**Tuning HfSe2 (CdI2 type) to a chosen density by varying the biaxial strain in the (0001) plane**

Using GPAW with PBE+D3(BJ), we search for the biaxial strain in the (0001) plane at which HfSe2 (CdI2 type) has a density of 7.574 g/cm³, to within 0.009 g/cm³. Runs can be done at -0.5, 0, +0.5 and +1 %, but not at any setting in between or beyond.

At +0.5 %, the first result is 7.641 g/cm³.

So far the value is too high. Since stretching a crystal usually lowers its density, the next setting to try is +1 %, which gives 7.580 g/cm³.

That is close enough to the target of 7.574 g/cm³, so the search ends after two runs.